Using UPET at the PET-OMat-S level, we search for the share of Zn replaced by Mg at which ZnS (zinc blende) attains a volume per atom of 21.6 Å³, to within 0.1 Å³. Runs are available exclusively at 0, 25, 50, 75 and 100 %, and no intermediate settings were examined.

A first run is performed at 100 % and gives 23.1 Å³.

The starting setting lay at the end of the available range and produced a value that was too high. Only settings on one side are thus admissible, and 50 %, tested next, gives 21.6 Å³.

The result agrees with 21.6 Å³ to within the tolerance, so the search ends here, after two runs in total.